# Finding the pressure that gives MnBrN (P-6m2) a prescribed volume per atom

Calculations with rVV10 in VASP are used to determine the pressure at which the volume per atom of MnBrN (P-6m2) equals 18.0 Å³, within 0.1 Å³. It is assumed that runs are possible at 0, 1, 2, 3 and 4 GPa and at no other settings.

The first run, at 0 GPa, gives 18.9 Å³. It is known that pressure lowers the volume per atom. With the current value too high, the setting is therefore moved to 2 GPa, and 18.0 Å³ is obtained. The result agrees with the target within the tolerance, so the search is stopped after two runs.